Using PBEsol in GPAW, we determine at which thickness of a film with (110) faces the electron affinity of BeSiAs2 (I-42d) comes to 4.634 eV, within 0.006 eV. The crystal structures were relaxed beforehand with r2SCAN, a different method from the one used for the values here. For this question, results exist at 3.8, 7.5, 11.3 and 15.1 Å only.

Run one is made at 7.5 Å. It gives 4.616 eV.

This is too low, and with only one run it is not yet clear which way to go. A second run is therefore made at 3.8 Å, giving 4.231 eV.

That moved away from the target. We therefore turn to the other side and try 11.3 Å, obtaining 4.632 eV.

The value is within the tolerance, which completes the search after three runs.